**Finding the share of Pb replaced by Sn at which Pb4SeS3 (Pm-3m) reaches a target lattice parameter a**

Problem: for Pb4SeS3 (Pm-3m), which share of Pb replaced by Sn brings the lattice parameter a to 6.068 Å within 0.008 Å? Each trial is a PBE calculation in VASP. Runs are possible only at 0, 25, 50, 75 and 100 %.

We begin at 50 % and obtain 5.992 Å. One run below the target fixes no direction, so a second is made at 0 %, giving 6.068 Å. The result meets the target 6.068 Å within the tolerance, so no further run is needed.